## Finding the pressure at which LuNbO4 (P-4m2) reaches a target lattice parameter a

I looked for the pressure that brings the lattice parameter a of LuNbO4 (P-4m2) to 3.543 Å, within 0.002 Å, using PBE in GPAW 26.7.0 and trying one setting after another. I should add that I can only run the calculations at 0, 2.5, 5, 7.5 and 10 GPa and at nothing in between.

My starting point was 2.5 GPa, and the result there was 3.554 Å. Since the value was too high and pressure usually shortens the lattice parameters, the sensible next step was 5 GPa. It gave 3.542 Å. Since this lies within the tolerance, the search was complete after two runs.